Calculations with PBEsol in Quantum ESPRESSO were used to locate the strain along [100] under uniaxial stress at which the minimum direct gap of ZrHfSi2O8 (I-4m2) came to 5.316 eV, within 0.007 eV. Only the settings -2.4, -1.6, -0.8 and 0 % were available for the calculations.

The search began at 0 %, which gave 5.175 eV.
Since the opening run at an outermost setting fell short of the target, the search continued on the one remaining side, with −0.8 %, which yielded 5.224 eV.
Drawing a straight line through the last two points gave an estimate of about −2.30 %. The nearest available setting was −2.4 %, which gave 5.312 eV.
This value fell within the tolerance, so the search was concluded after three runs.